Worked example: the biaxial strain in the (001) plane at which Al2CuPt (P2/m) reaches a given in-plane stress

The task is to find the biaxial strain in the (001) plane at which Al2CuPt (P2/m) has an in-plane stress of 6.9 GPa, within 0.9 GPa. Each trial is a PBEsol calculation in GPAW 26.7.0. We are restricted to the settings -3, -1.5, +1.5 and +3 %, since runs are possible at these and at no others.

Starting at -1.5 %, the result is -4.5 GPa. It is known that more stretching needs more tensile stress. With the present result too low, that points us towards +3 %, and the calculation there gives 7.4 GPa. With 7.4 GPa at +3 %, the target of 6.9 GPa is met. In total two runs were needed.